Suppose we want the in-plane stress of NiPt3Si2Ge2 (Pm) to be 3.8 GPa, within 0.7 GPa. At which biaxial strain in the (001) plane does this happen? We find out through calculations with PBEsol, run in VASP. Only -3, -1.5, +1.5 and +3 % are available as settings for the runs, and any answer must be chosen from among them.

At -1.5 %, the starting point of the search, the result is -3.8 GPa.

Since the result so far is too low and since more stretching needs more tensile stress, the sensible next step is +3 %. Running it gives 6.7 GPa.

Using a straight line through the last two points, we estimate that the target lies at about +1.8 %. The run at +1.5 %, the nearest available setting, yields 3.6 GPa.

The run at +1.5 % gives 3.6 GPa, which meets the target, and the search ends here after three runs.